The task was to find the strain along [110] under uniaxial stress at which the volume per atom of ZrN (rock salt) reached 12.089 Å³, within 0.006 Å³. This was answered with calculations using rev-vdW-DF2 in CP2K. Runs were limited to -2.4, -1.6, -0.8 and 0 %, and the answer was sought among these settings only.

Starting at 0 %, the calculation returned 12.132 Å³. So far the value had been too high. It is established that stretching a crystal usually gives it more volume, so -0.8 % was chosen for the next run, and it gave 12.091 Å³. This met the requirement, and no further runs were made.